## Tuning the static permittivity of SrSiO3 (cubic perovskite) by pressure

At which pressure does the static permittivity of SrSiO3 (cubic perovskite) come to 16.0, within 0.3? Calculations with PBEsol in Quantum ESPRESSO are used to answer this. Only the following settings can be computed: 0, 5, 10 and 15 GPa.

The search begins at 0 GPa, which gives 19.9. The first run used the setting at one end of the range. Its value was too high. Only settings on one side are left, so 5 GPa is next. It gives 17.5. From a straight line through the two latest points, the target lies at about 8.1 GPa. At 10 GPa, the nearest setting, the result is 15.9. This is within the tolerance, and the search ends here.